Goal: a density of 8.314 g/cm³ (tolerance 0.020 g/cm³) for ZrNb3Mo2N6 (P3m1), by adjusting the biaxial strain in the (0001) plane. Method: PET-OMAD-S in UPET 0.3.1. The available settings are limited to -1.2, 0, +1.2 and +2.4 %, and I have no runs at any other value.

At 0 %, the first result was 8.446 g/cm³. So far the result is too high. It is known that stretching a crystal usually lowers its density. On that basis I continued with +1.2 %, which gave 8.306 g/cm³.

The result lies within the tolerance of the target, so no further runs are needed. Interpolating between the runs, exactly 8.314 g/cm³ would be reached at about +1.13 %.